The aim is to find, among 11 crystals of space group Immm, one with an effective electron mass of 0.80 mₑ to within 0.02 mₑ. I compute the effective electron mass for one candidate at a time using PBEsol in VASP. The table gives the band gap of every candidate, as obtained in earlier calculations.

| candidate | band gap (eV) |
|---|---|
| RbO | 1.82 |
| ZrHf3O8 | 3.74 |
| TaNbAl2O8 | 1.57 |
| Rb6Te2Se | 1.85 |
| Mg2SnSe3 | 0.54 |
| K2ZnO2 | 0.52 |
| Mg5Zn2O7 | 2.49 |
| Hf3SiO8 | 2.68 |
| Mg2VO3 | 1.10 |
| Na9Sb2P | 0.48 |
| MgPb2S3 | 0.56 |

Among crystals of space group Immm, a larger band gap has mostly gone with a larger effective electron mass in earlier results, and I rely on this to choose among the candidates. Na9Sb2P is calculated first and gives 0.06 mₑ. The value lies below the target, so I select ZrHf3O8, with a larger band gap of 3.74 eV. I find 0.82 mₑ. This crystal is the one sought, as its value is close enough to 0.80 mₑ to meet the tolerance.